The search is for a crystal among 11 crystals of space group P4/mmm whose mean nearest-neighbour distance is 2.8526 Å, within 0.0200 Å. Candidates are calculated one at a time with PBE in VASP. The search can draw on the mean atomic mass of each candidate, already known and given in the table below.

```
candidate    mean atomic mass (u)
TaNi2Ru                       100
NaHgCl2                        74
Ta2SiC                        100
InCuTe2                       108
TiAl2Co                        40
Ni4CuAgSn2                     80
Ba2NbCoO6                      52
ZnGa2                          68
Gd2Al4Ga4Co                    69
ZnInAg6                       103
Sc2PI3                         84
```

Among crystals of space group P4/mmm, a higher mean atomic mass has mostly gone together with a larger mean nearest-neighbour distance in earlier results, and the choice of candidates follows this trend.

First, ZnGa2 is calculated. Its mean nearest-neighbour distance comes out as 2.6689 Å. Too low a result calls for a higher mean atomic mass. The choice falls on Sc2PI3, whose mean atomic mass is 84 u, and it gives 2.8338 Å. This crystal is therefore the one sought, and the search ends.